At which pressure does the density of MgZn3Cd2O6 (Cm) reach 6.088 g/cm³, within 0.030 g/cm³? Calculations with PBEsol in VASP 6.6.1 are used to answer this question. Calculations are available only at the following settings: 0, 5, 10 and 15 GPa.

The search begins at 0 GPa, where the result is 5.678 g/cm³.

It is well established that pressure raises the density. As the current result was too low, the setting 5 GPa was the sensible next choice, and it returned 5.891 g/cm³.

A straight line through the last two runs reaches the target at about 9.6 GPa. The nearest available setting is 10 GPa, which gives 6.085 g/cm³.

With 6.085 g/cm³ at 10 GPa, the target of 6.088 g/cm³ is reached, and three runs have been made in total.

The runs described above are gathered here in a single table, arranged in the order of their execution.

```
pressure (GPa)  density (g/cm³)
0                         5.678
5                         5.891
10                        6.085
```